### Search for a target Young's modulus among crystals that contain gallium

Which of 11 crystals that contain gallium has a Young's modulus of 28.39 GPa, within 7.00 GPa? The Young's modulus is calculated with SevenNet-0+D3(BJ) in SevenNet, one candidate at a time. The volume per atom of each candidate, known from earlier calculations, is listed below.

```
candidate   structure  volume per atom (Å³)
AlGa2InO6       P-3m1                 10.79
Ga4SeS3            Cm                 22.43
ZnGa2Se2S2       Cmm2                 22.11
LuGaO3           C2/m                 12.92
GaCuS2           Amm2                 18.62
YScGaN3          P3m1                 11.75
Ga5InTe6           Cm                 30.37
AlGaIn2O6         R-3                 10.71
AlGa4InAs6         Cm                 23.72
Ga3InSe4         P3m1                 25.97
Ga3InSe4           Cm                 26.03
```

Among crystals that contain gallium, a larger volume per atom has mostly gone with a lower Young's modulus in earlier results, and the search uses this as a guide.

For the first candidate, LuGaO3, the Young's modulus comes out as 141.77 GPa.

Above the target, the search moves to a larger volume per atom and takes AlGa4InAs6 (23.72 Å³). This gives 66.03 GPa.

Joining the last two results by a straight line gives about 29.09 Å³ as the volume per atom for the target. Ga5InTe6, with 30.37 Å³, is nearest among those left and gives 26.44 GPa.

This crystal meets the target of 28.39 GPa within the tolerance, and the search stops.